The question is at which biaxial strain in the (0001) plane the minimum direct gap of Bi2Sb2Te3Se3 (R3m) equals 0.252 eV, to within 0.004 eV. It is answered by PBE+D4 calculations carried out in CP2K. Runs are available only at the following settings: -3, -2, -1 and 0 %.

First run: setting 0 %, result 0.199 eV.

Run 1 was made at an extreme setting, and its result was too low. The search therefore continues on one side only, with -1 %. Result: 0.224 eV.

The last two results, joined by a straight line, put the target near -2.1 %. The run is made at -2 %, the closest available setting, and gives 0.251 eV.

The result agrees with the target of 0.252 eV within the tolerance. The search is complete after three runs.